### Matching a target formation energy within crystals that contain ruthenium

Which of 12 crystals that contain ruthenium has a formation energy of -0.4167 eV/atom, within 0.0300 eV/atom? I calculate the formation energy with optB88-vdW in VASP, one candidate at a time.

I start from the known mean atomic mass of the candidates, listed here.

```
candidate  structure  mean atomic mass (u)
Al3NiRu2      P4/mmm                    57
RuMoGe2         P2_1                    86
TiNbRu2      Heusler                    86
CuAgIrRu        P3m1                   116
Ti3Ru           Cmcm                    61
PdRuGe2       Pmc2_1                    88
NiPtRu2         P2/m                   114
TaCo2Ru       P4/mmm                   100
VRu        CsCl type                    76
Ru4Si3Ge          R3                    70
NiRuSi2         P4mm                    54
LaRu2Si2      I4/mmm                    79
```

Earlier results for crystals that contain ruthenium show that those with a higher mean atomic mass mostly have a higher formation energy. I use this to choose the next candidate.

The search begins with Al3NiRu2. Its formation energy is -0.6835 eV/atom. The result is below the target. Next is VRu, with a higher mean atomic mass of 76 u, which gives -0.2149 eV/atom. Linear estimate from the last two runs: a mean atomic mass of about 68 u. Of those left, Ru4Si3Ge (70 u) is nearest and gives -0.4137 eV/atom. This is the crystal I was looking for, so the search ends here.